## Biaxial strain in the (010) plane needed for a given volume per atom in SiGeSn2O8 (Cmmm)

The question here is at which biaxial strain in the (010) plane the volume per atom of SiGeSn2O8 (Cmmm) reaches 10.55 Å³, within 0.01 Å³. It is answered with MACE-MPA-0 calculations in MACE 0.3.16. For this question the available runs cover -1.5, -1, -0.5 and 0 % only.

At 0 %, the starting point, the calculation yields 10.65 Å³. Given that stretching a crystal usually gives it more volume, a result that is too high calls for a move toward −0.5 %. The run there gives 10.55 Å³. This result lies within the tolerance, and the search ends.